Tuning the isotopically pure lattice thermal conductivity at 300 K of SrO (rock salt) by pressure

Calculations with PET-OMAD-S, run in UPET, were set up to find the pressure at which the isotopically pure lattice thermal conductivity at 300 K of SrO (rock salt) reached 10 W/(m K), give or take 1 W/(m K). Only a fixed set of settings was available for the simulations: 0, 3, 6 and 12 GPa.

The first run, at 12 GPa, gave 25 W/(m K). Since the first run, at one end of the settings, had landed too high, the remaining candidates all lay on one side of it. The calculation at 6 GPa followed and returned 20 W/(m K).

Since the last step had not gone far enough, a run at 3 GPa followed. It gave 15 W/(m K). The last two runs, joined by a straight line, pointed to roughly 0.0 GPa. At 0 GPa, the closest setting on offer, the result was 10 W/(m K). The value was within the tolerance of the target, which ended the search after four runs.